## Tuning the minimum direct gap of ScTaO4 (P2/c) by strain along [001] under uniaxial stress

The task is to find the strain along [001] under uniaxial stress for which the minimum direct gap of ScTaO4 (P2/c) equals 4.68 eV, allowing 0.01 eV. Runs are done with r2SCAN in GPAW 26.7.0. Possible settings for the runs: -1.5, 0, +1.5 and +3 % only.

Starting at 0 % gives 4.62 eV.
Result below target, direction not yet known. A further run at +1.5 % gives 4.55 eV.
From a linear estimate the target lies at about -1.3 %. The run at -1.5 %, as near as is available, gives 4.68 eV.
This is close enough to 4.68 eV, so the search ends here, after three runs.